Target lattice parameter c for SiC (wurtzite): search over pressure

This search targets a lattice parameter c of 5.0816 Å, within 0.0020 Å, for SiC (wurtzite), varying the pressure. All runs use PBE in SIESTA 5.4.2. Calculations are available only at the following settings: 0, 1.5, 3 and 6 GPa.

A first calculation at 0 GPa gives 5.0931 Å. It is known that pressure usually shortens the lattice parameters. As the value was too high, the search moved to 3 GPa, and the result was 5.0701 Å. From a straight line through the two latest runs, the target lies at about 1.5 GPa. The nearest setting available is 1.5 GPa. It gives 5.0815 Å. This lies within the tolerance of the target value, and the search ends here.